TaNb6N7 (R-3): pressure needed for a given mean nearest-neighbour distance

TaNb6N7 (R-3), mean nearest-neighbour distance. Want 2.156 Å, within 0.001 Å. Will scan pressure. PET-OMat-S calculations in UPET 0.3.1. We can compute at 0, 3, 6 and 9 GPa and at no other settings.

Initial setting 6 GPa. Got 2.145 Å.

The result is too low. From physics, pressure usually brings the atoms closer together. So the search goes to 0 GPa. It gives 2.156 Å.

Close enough to 2.156 Å. Search done after two runs.